The aim of this part was to find the biaxial strain in the (001) plane at which the volume per atom of GeO2 (rutile) reached 9.41 Å³, within 0.03 Å³. To answer this, calculations were run with PBEsol in Quantum ESPRESSO. Calculations could be done only for the settings -1.5, 0, +1.5 and +3 %, and no values between or beyond these were available.

The first setting tried was +3 %, and the result was 9.80 Å³. At this point the value was too high. From physics, stretching a crystal usually gives it more volume. Following this, 0 % was run next and gave 9.39 Å³. This met the target of 9.41 Å³ within the tolerance, so the search was complete.